The question here is which of 9 crystals of space group I4/mmm has a maximum atomic spin moment of 7.05 μB, within 0.20 μB. I calculated the maximum atomic spin moment for one candidate at a time with PBE+U in VASP. For each candidate, the volume per atom was already available from earlier calculations. These values are as follows.

| candidate | volume per atom (Å³) |
|---|---|
| Sr5Co2MoO10 | 14.3 |
| GdMg8Ni4 | 17.7 |
| RbNa2Mn2F7 | 15.5 |
| CsNa2Mn2F7 | 15.9 |
| Eu2NiHg10 | 26.6 |
| Rb4Mn3CoF12 | 15.6 |
| KNa2Mn2F7 | 15.2 |
| GdMn4In8 | 20.9 |
| BaY2Ni2O7 | 12.3 |

The choice was guided by earlier results for crystals of space group I4/mmm, in which a larger volume per atom mostly came with a larger maximum atomic spin moment. A first calculation for CsNa2Mn2F7 gave 4.65 μB. With the result too low, a larger volume per atom was called for, and GdMn4In8 (20.9 Å³) came next, giving 7.02 μB. This crystal is the one that was sought, and the search ended after two runs.